Density of MgO (rock salt) as a function of share of Mg replaced by Ba

The aim is to set the share of Mg replaced by Ba so that MgO (rock salt) reaches a density of 4.24 g/cm³, to within 0.10 g/cm³. Calculations with PBEsol in VASP are used for this. The available settings are 0, 25, 50, 75 and 100 %. No others can be run.

Run one, at 75 %, returns 5.55 g/cm³. That is too high. One run cannot show which way to go, so we try a second setting, at 50 %. It gives 4.91 g/cm³.

Fit a straight line to the last two points. It meets the target at about 24 %. So the next run is at 25 %, the nearest setting, and gives 4.24 g/cm³. That lies within the tolerance. The search is complete after three runs.

For reference, the runs are set out below in the order in which they were done.

| share replaced (%) | density (g/cm³) |
|---|---|
| 75 | 5.55 |
| 50 | 4.91 |
| 25 | 4.24 |